Selecting from crystals of space group F-43m by mean nearest-neighbour distance

Calculations with PET-OMAD-S in UPET, one candidate at a time, are to find which of 10 crystals of space group F-43m has a mean nearest-neighbour distance of 2.181 Å within 0.030 Å. Already known for each candidate is the mean atomic mass, listed as follows.

```
candidate   mean atomic mass (u)
KLaHfNbO6                   54.5
LiZnAuSn                    97.0
BaTiSnPbO6                  60.7
TiAlAgRu                    70.9
BaSrHfSnO6                  61.8
In5AgSe8                    93.8
LaMgNi4                     66.3
ZrSi5N8                     24.6
NbAlAgRu                    82.2
GeSn5N8                     55.6
```

Earlier results for crystals of space group F-43m show that those with a higher mean atomic mass mostly have a larger mean nearest-neighbour distance. The choice of candidate follows this rule.

For TiAlAgRu, the first candidate, the mean nearest-neighbour distance comes out as 2.673 Å.

Too high. Moving to a lower mean atomic mass, the next candidate is ZrSi5N8 (24.6 u), which gives 1.860 Å.

The result is too low, which points to a higher mean atomic mass. The next candidate is therefore KLaHfNbO6, with a mean atomic mass of 54.5 u, and it gives 2.182 Å.

The crystal sought is thus found, its value meeting the target of 2.181 Å within the tolerance.